Target: an effective hole mass of 2.08 mₑ, within 0.10 mₑ, among 13 crystals that contain indium. Candidates are computed one by one using rSCAN in VASP. These calculations use structures relaxed with PBE.

Below are the band gaps of the candidates, as found in earlier calculations.

| candidate | band gap (eV) |
|---|---|
| GaInN2 (P3m1) | 0.5 |
| Al3InO6 (Pm) | 2.1 |
| InBN2 (R3m) | 1.0 |
| GaInBi2O6 (R3) | 3.5 |
| Al2GaInO6 (Cm) | 3.2 |
| Sc2GaInO6 (P-6m2) | 2.7 |
| In2SiO5 (Pnma) | 2.6 |
| Al3InP4 (P3m1) | 1.8 |
| GaIn2BiO6 (R3) | 2.0 |
| Y3Al2InN6 (P3m1) | 1.5 |
| Lu2GaInO6 (P-6m2) | 2.6 |
| ScInN2 (P-3m1) | 1.1 |
| Al3In2Sb4As (Imm2) | 0.7 |

The choice is guided by earlier results for crystals that contain indium: where the band gap is larger, the effective hole mass is mostly larger.

The first candidate is ScInN2, with an effective hole mass of 0.44 mₑ. Too low. Next is GaIn2BiO6, with the larger band gap of 2.0 eV, giving 2.12 mₑ. The target, 2.08 mₑ, is met within tolerance, so the search ends with this crystal after two runs.